Which pressure gives GeSnSeS (R3m) the density we want?

At which pressure does the density of GeSnSeS (R3m) reach 5.528 g/cm³, within 0.030 g/cm³? We answer this with vdW-DF-cx calculations in SIESTA 5.4.2. In this exercise, calculations are limited to 0, 2, 4 and 8 GPa.

At 0 GPa, the first calculation gives 5.221 g/cm³. We move to 2 GPa, since the value so far is too low and pressure raises the density. This run gives 5.431 g/cm³.

The direction was right, the step too small. At 4 GPa, further along, the result is 5.599 g/cm³. Between 2 GPa and 4 GPa there is no other setting to try, and the target of 5.528 g/cm³ falls between their results. Neither result is within the tolerance. We report 4 GPa as the closest, with 5.599 g/cm³, and note that a straight line between the two results crosses 5.528 g/cm³ at about 3.2 GPa.

Here are all of these runs together, in the order we carried them out.

| pressure (GPa) | density (g/cm³) |
|---|---|
| 0 | 5.221 |
| 2 | 5.431 |
| 4 | 5.599 |